Finding the strain along [001] under uniaxial stress that gives In3Cu4Sn (Pmm2) a wanted mean nearest-neighbour distance

At which strain along [001] under uniaxial stress does the mean nearest-neighbour distance of In3Cu4Sn (Pmm2) reach 2.6264 Å, within 0.0030 Å? This is answered with PBE calculations in GPAW. The calculations are limited to -2.4, -1.2, 0, +1.2 and +2.4 %, and no other settings are possible.

At 0 % the result is 2.6565 Å. The value so far is too high. Since stretching a crystal usually moves its atoms apart, the next setting should lie on the side that corrects this, so the next run uses -1.2 %. It gives 2.6407 Å.

A straight line through the last two runs reaches the target at about -2.3 %. The nearest available setting is -2.4 %, which gives 2.6254 Å. This is within the tolerance, so the search stops here.

The following table sets out each of these runs in the order in which it was made.

| strain (%) | mean nearest-neighbour distance (Å) |
|---|---|
| 0 | 2.6565 |
| -1.2 | 2.6407 |
| -2.4 | 2.6254 |